Which biaxial strain in the (0001) plane brings the elastic constant C33 of MgGeN2 (R3m) to 269.43 GPa, give or take 3.00 GPa? Runs with PBEsol in Quantum ESPRESSO 7.5 settle it. The available runs cover -2.4, -1.2, 0, +1.2 and +2.4 % and nothing in between.

Starting from 0 %, the calculation gives 300.91 GPa. To see which way the value moves after a first result that is too high, we add a run at −1.2 % and obtain 317.86 GPa. A straight line through the last two runs reaches the target at about +2.2 %. The nearest available setting is +2.4 %, which gives 270.03 GPa. This lies close enough to the target to end the search.